Search for a specified maximum zone-centre phonon frequency without LO shift in crystals of space group I4/mmm

The aim is to find, among 13 crystals of space group I4/mmm, one whose maximum zone-centre phonon frequency without LO shift equals 449.1 cm⁻¹ within 20.0 cm⁻¹. Candidates are calculated one at a time with PBEsol, using VASP.

Earlier calculations give the mean nearest-neighbour distance for every candidate, as listed in the following table.

| candidate | mean nearest-neighbour distance (Å) |
|---|---|
| Nb2Mo3 | 2.74 |
| AlRh2 | 2.53 |
| Al2Ni2Cu | 2.44 |
| SrIn4 | 3.02 |
| TaMo2 | 2.73 |
| Al3Ru2 | 2.54 |
| BaBe2P2 | 2.44 |
| Li3PO4 | 1.80 |
| CaPd2As2 | 2.64 |
| K2CaF4 | 2.29 |
| Hf2N2O | 2.01 |
| Cr2In | 2.51 |
| InCuPd2 | 2.72 |

Among crystals of space group I4/mmm, a larger mean nearest-neighbour distance mostly goes with a lower maximum zone-centre phonon frequency without LO shift, according to earlier results. The search uses this trend.

1. The first candidate is Al2Ni2Cu, with a calculated maximum zone-centre phonon frequency without LO shift of 316.0 cm⁻¹.
2. The value is too low. We therefore turn to K2CaF4, whose mean nearest-neighbour distance is smaller at 2.29 Å, and obtain 455.1 cm⁻¹.

With a result matching 449.1 cm⁻¹, this crystal is the one sought, identified after two runs.